This entry seeks a crystal with a minimum direct gap of 0.590 eV, within 0.100 eV, among 13 crystals that contain bismuth. Each candidate is calculated in turn with AM05, using SIESTA 5.4.2.

The volume per atom of each candidate is known from earlier calculations and is listed below.

```json
[
  {"candidate": "MgSnBi2O6", "structure": "R3", "volume per atom (Å³)": 13.623},
  {"candidate": "K2InBiI6", "structure": "Fm-3m", "volume per atom (Å³)": 49.367},
  {"candidate": "BaMg2Bi2", "structure": "P-3m1", "volume per atom (Å³)": 33.816},
  {"candidate": "CsK2Bi", "structure": "Heusler", "volume per atom (Å³)": 42.375},
  {"candidate": "MgHfBi2O6", "structure": "R3", "volume per atom (Å³)": 13.532},
  {"candidate": "AgBiO2", "structure": "C2/m", "volume per atom (Å³)": 18.505},
  {"candidate": "NaZr2BiO6", "structure": "Fm-3m", "volume per atom (Å³)": 13.915},
  {"candidate": "NaBiSeS", "structure": "R3m", "volume per atom (Å³)": 25.664},
  {"candidate": "ScAlBi2O6", "structure": "P-6m2", "volume per atom (Å³)": 13.920},
  {"candidate": "BBiO4", "structure": "I-4", "volume per atom (Å³)": 13.660},
  {"candidate": "NaBiO2", "structure": "C2/c", "volume per atom (Å³)": 15.263},
  {"candidate": "KCaZrBiO6", "structure": "F-43m", "volume per atom (Å³)": 14.344},
  {"candidate": "Li2NbBiO6", "structure": "R-3", "volume per atom (Å³)": 11.620}
]
```

Earlier results for crystals that contain bismuth show that those with a larger volume per atom mostly have a smaller minimum direct gap. This guides the choice of candidate.

Starting with ScAlBi2O6, one obtains 1.551 eV. With the result above the target, BaMg2Bi2 follows, having a volume per atom of 33.816 Å³, which is larger. Its result is 0.583 eV. The target is met by BaMg2Bi2, at 0.583 eV, after two runs.